The question here is which of 12 crystals of space group I-4 has a band gap of 3.28 eV, within 0.20 eV. We calculate the band gap one candidate at a time with HSE06 in VASP 6.6.1. We took the structures as relaxed with PBEsol and did not relax them again.

The table below gives the mean atomic mass of each candidate, which we know in advance.

\begin{tabular}{lr}
\hline
candidate & mean atomic mass (u) \\
\hline
BaSrWMoO8 & 52.7 \\
BaMgWMoO8 & 47.5 \\
BiAsO4 & 58.0 \\
NaBeAgSnSe4 & 71.8 \\
AlAg2BS4 & 47.7 \\
MgGa2Se4 & 68.5 \\
BeSe4S & 59.5 \\
BaSrHfTiO6 & 54.7 \\
CdCuAgGeSe4 & 84.0 \\
GaInHgTe4 & 127.9 \\
BaCaWMoO8 & 48.8 \\
CuAg2AsSe4 & 83.8 \\
\hline
\end{tabular}

Earlier results for crystals of space group I-4 show that those with a higher mean atomic mass mostly have a smaller band gap, and we use this to guide the choice. Starting with NaBeAgSnSe4, the band gap is 1.11 eV. With the value below the target, AlAg2BS4 is tried next for its lower mean atomic mass of 47.7 u. The result is 3.30 eV. This is the crystal we were looking for, so the search ends here.